# Locating the share of Bi replaced by As at which AlGaBiSb (R3m) attains a target lattice parameter b

This search seeks the share of Bi replaced by As for which AlGaBiSb (R3m) has a lattice parameter b of 4.388 Å, with a tolerance of 0.010 Å. Each run is a PBE calculation performed in GPAW. Within this study, a crystal can be evaluated at 0, 33.3, 66.7 and 100 % only.

Starting at 100 %, one obtains 4.222 Å. The first run used the extreme setting, and the value it gave is too low. Only settings on one side of the range remain, so 33.3 % is tried next. It gives 4.390 Å. This agrees with the target of 4.388 Å within the tolerance, and the search ends after two runs. Exactly 4.388 Å would, by interpolation between the runs, correspond to a setting of about 34.1 %.